The target is a lattice parameter c of 3.7420 Å for LuPtSn (P-62m), within 0.0100 Å. To find the share of Sn replaced by In that gives it, runs with PET-OMAD-S in UPET were made. At present, runs can be set up at 0, 33.3, 66.7 and 100 % only.

At 100 %, the first run gives 3.6917 Å. Because the opening run already used the outermost setting and came out too low, the search could move in one direction only. The next run used 33.3 %, with the result 3.8224 Å. From a linear estimate through the last two runs, the target lies at about 74 %. The closest setting, 66.7 %, gives 3.7372 Å. With this, the search is complete after three runs.